A value of the biaxial strain in the (0001) plane is looked for at which the density of Sc6InN7 (R-3m) lies within 0.010 g/cm³ of 4.846 g/cm³. The calculations are done in SevenNet with SevenNet-0. Calculations can be run only at the following settings: -2, -1, 0, +1 and +2 %.

The search is started at -2 %, where 5.044 g/cm³ is obtained. So far the result is too high. It is known that stretching a crystal usually lowers its density. Accordingly, 0 % is tried next, and 4.908 g/cm³ is obtained. By a linear estimate through the last two points, about +0.9 % would be needed. The run is therefore made at +1 %, the nearest available setting, and gives 4.845 g/cm³. This is within the tolerance, so the search is complete.

The table below summarises the runs described above, listed in the order in which they were performed.

```json
[
  {"strain (%)": -2, "density (g/cm³)": 5.044},
  {"strain (%)": 0, "density (g/cm³)": 4.908},
  {"strain (%)": 1, "density (g/cm³)": 4.845}
]
```